# The band gap of crystals that contain zinc and the choice of one crystal to match a target

The exercise asked which of 12 crystals that contain zinc had a band gap of 4.848 eV, within 0.100 eV. The band gap was calculated with LDA in FLEUR MaX-R8.1, one candidate at a time. We took the crystal structures as previously relaxed with r2SCAN. Before any runs were made, the mean atomic mass of every candidate was available, and the table listed it.

| candidate | structure | mean atomic mass (u) |
|---|---|---|
| LiZnP | half-Heusler | 34 |
| LiZn3Ag4 | Im-3m | 79 |
| SrZn2N2 | P2/m | 49 |
| ZnBeS2 | Pmc2_1 | 35 |
| CsZnP | P-6m2 | 76 |
| La3Zn2Ag | P-3m1 | 109 |
| Ca3ZnF8 | Pm-3m | 28 |
| ZnBeTe2 | Pmc2_1 | 82 |
| ZnF2 | P4_2/mnm | 34 |
| ZnCd3S4 | I-42m | 66 |
| Zn2Sn2TeSe3 | P4/mmm | 92 |
| SrZn2Ge2 | I4/mmm | 73 |

Among crystals that contain zinc, earlier results showed that the band gap was mostly smaller where the mean atomic mass was higher. The search followed this trend.

A first run was made for La3Zn2Ag, giving 0.000 eV. Since the value was below the target, the search moved to a lower mean atomic mass with Ca3ZnF8, at 28 u, which gave 4.877 eV. This crystal fell within the tolerance, so the search was complete after two runs.